### Progress on finding the share of P replaced by As that gives LiZnP (half-Heusler) the wanted band gap

Our aim was to locate the share of P replaced by As at which LiZnP (half-Heusler) has a band gap of 0.64 eV, allowing a deviation of 0.04 eV, and we did this through a series of WC calculations in FLEUR. All calculations start from structures that had previously been relaxed with PBE. The calculations could only be carried out at 0, 25, 50, 75 and 100 %, so the answer has to be read from these settings.

The first run, at 0 %, gave 1.21 eV. Since the first result was too high and had come from a setting at the edge of the range, every remaining candidate lay on a single side of it. The search moved to 50 %, and this run gave 0.84 eV. A linear estimate from the latest two points places the target at roughly 77 %, and the run at the nearest setting, 75 %, returned 0.62 eV. That is close enough to the target of 0.64 eV, and no further runs were needed.